The question is which of 9 crystals of space group R3m has an effective electron mass of 0.271 mₑ, to within 0.040 mₑ. The effective electron mass is calculated for one candidate at a time with SIESTA 5.4.2 at the optB88-vdW level. Before these calculations, the structures were relaxed using PBE.

For each candidate the minimum direct gap has been computed before, and the results are set out here.

| candidate | minimum direct gap (eV) |
|---|---|
| ScAlGa2N4 | 1.951 |
| Ga4InN5 | 0.628 |
| LiInS2 | 0.614 |
| LiAlS2 | 1.621 |
| LiGaS2 | 0.633 |
| LiScS2 | 2.575 |
| BaSrTi2O6 | 2.364 |
| YScGa2N4 | 1.125 |
| ZnSiN2 | 0.768 |

Among crystals of space group R3m, a larger minimum direct gap has generally gone together with a larger effective electron mass in earlier results. The search makes use of this.

1. Starting with LiScS2, one obtains an effective electron mass of 1.822 mₑ.
2. The value lies above the target, and LiInS2, whose minimum direct gap of 0.614 eV is smaller, is tried next. The result is 0.180 mₑ.
3. Of the candidates not yet calculated, ZnSiN2, with a minimum direct gap of 0.768 eV, lies nearest to the linear estimate of 0.723 eV. It gives 0.218 mₑ.
4. Joining the last two results by a straight line suggests a minimum direct gap near 0.983 eV. Among those left, YScGa2N4 (1.125 eV) is the nearest and gives 0.310 mₑ.

The result agrees with the target of 0.271 mₑ to within the tolerance, so this crystal is the one required.